Search over strain along [010] under uniaxial stress for a target density in Ba2LaNbO6 (C2/m)

Goal: find the strain along [010] under uniaxial stress at which Ba2LaNbO6 (C2/m) has a density of 6.269 g/cm³ within 0.004 g/cm³, using PBEsol calculations in the unnamed code. At settings other than -1, 0, +1 and +2 %, no runs can be done.

At 0 %, the first run gives 6.325 g/cm³. The value so far is too high. Since stretching a crystal usually lowers its density, the next run moves to +1 %, which gives 6.298 g/cm³. Following a straight line through the last two runs leads to about +2.1 %. At +2 %, nearest to that, the result is 6.271 g/cm³. Target reached: +2 % gives 6.271 g/cm³, close enough to 6.269 g/cm³, after three runs in all.

Each run named in the text is listed here, earliest first.

```
strain (%),density (g/cm³)
0,6.325
1,6.298
2,6.271
```